We look for an effective electron mass of 1.89 mₑ, to within 0.06 mₑ, among 14 crystals that contain niobium, calculating the candidates one by one with r2SCAN in VASP 6.6.1. All structures used here had first been relaxed with PBE.

For each candidate, the band gap is available from previous calculations and is listed below.

| candidate | band gap (eV) |
|---|---|
| Cs3NbO8 (I-42m) | 3.300 |
| Lu2TaNbSi4O16 (P-4m2) | 3.107 |
| CaNbCrPbO6 (F-43m) | 1.566 |
| LaNbO4 (Pmc2_1) | 3.103 |
| Li2NbPO6 (R3) | 3.525 |
| K3NbO8 (I-42m) | 3.266 |
| TaNbO5 (P2/m) | 2.950 |
| KNaNb2O6 (R3m) | 2.946 |
| NaLiTaNbO6 (R3) | 3.619 |
| NbGaO4 (Cmmm) | 1.978 |
| K2TaNbO6 (R3m) | 2.701 |
| NbSb2AsO10 (Amm2) | 1.714 |
| Li2NbVO6 (R-3) | 1.513 |
| CsLaNb2O7 (P4/mmm) | 2.039 |

For crystals that contain niobium, earlier results suggest that the effective electron mass is mostly larger where the band gap is larger. We let this guide the search.

NbSb2AsO10 goes first, with an effective electron mass of 0.48 mₑ. The value is too low. Lu2TaNbSi4O16 has a larger band gap, namely 3.107 eV, so it comes next, giving 2.12 mₑ. Drawing a straight line through the last two points, we expect the target at a band gap of roughly 2.912 eV. KNaNb2O6, with 2.946 eV, is nearest among those left. Its result is 0.95 mₑ. From the last two results, a straight line reaches the target at a band gap of about 3.075 eV. We take LaNbO4 (3.103 eV), the nearest remaining candidate, and get 1.91 mₑ. This crystal meets the target of 1.89 mₑ within the tolerance, which ends the search after four runs.